## A scan over the pressure to reach a wanted minimum direct gap for Y2O3 (P-3m1)

Using VASP with PBE0, we search for the pressure at which Y2O3 (P-3m1) has a minimum direct gap of 6.741 eV, to within 0.020 eV. Structural relaxation was done in a separate step with PBE, ahead of these calculations. Runs can be done at 0, 2.5, 5 and 10 GPa, but not at any setting in between or beyond.

Our starting point is 0 GPa, which gives 6.622 eV. The value from the first run, taken at one end of the settings, is too low. Settings on one side are all that is left to try. Next comes 2.5 GPa, giving 6.749 eV. This lies within the tolerance, and we stop here after two runs.